To find which of 8 crystals of space group P6/mmm that contain tin reaches a formation energy of -0.1575 eV/atom, to within 0.0090 eV/atom, the candidates go through r2SCAN calculations in the unnamed code one at a time.

The table shows the volume per atom for every candidate, taken from earlier calculations.

```
candidate  volume per atom (Å³)
IrSn                     19.799
InNi3Sn2                 17.003
Ni3CuSn2                 15.871
Ni3AuSn2                 16.622
Ni3Sn2Sb                 17.129
In2Ni3Sn                 16.972
CoSn                     16.607
Mn3Ge2Sn                 16.173
```

The search is guided by earlier results for crystals of space group P6/mmm that contain tin, in which a larger volume per atom usually came with a lower formation energy.

Calculated first, Mn3Ge2Sn yields a formation energy of -0.0766 eV/atom. The result lies above the target. We move to a crystal with a larger volume per atom, IrSn (19.799 Å³), and get -0.1726 eV/atom. The value falls short, which calls for a smaller volume per atom. Next comes Ni3Sn2Sb, with 17.129 Å³, and it yields -0.1332 eV/atom. After three runs, the search stops here. The pattern in the data, together with the rule behind the search, places the wanted volume per atom somewhere between 17.129 Å³ and 19.799 Å³. None of the remaining candidates lies in that interval, and the best result so far is -0.1726 eV/atom, for IrSn.